# How the biaxial strain in the (0001) plane controls the minimum direct gap of WSeS (P-6m2)

We seek the biaxial strain in the (0001) plane at which WSeS (P-6m2) has a minimum direct gap of 0.813 eV. A deviation of 0.020 eV is accepted. The minimum direct gap is calculated with rev-vdW-DF2, using CP2K. Each structure had first been relaxed with a different method, PBE+D3(BJ). Only the settings -1, 0, +1 and +2 % can be computed. Values between them are not available.

The first run, at 0 %, gives 0.966 eV. The value is above the target. The direction to move is not yet known, so we try +2 %. The result is 0.700 eV. The last two runs define a straight line. It meets the target at roughly +1.2 %. The closest setting available is +1 %, with a result of 0.826 eV. This lies within the tolerance of the target, so the search ends.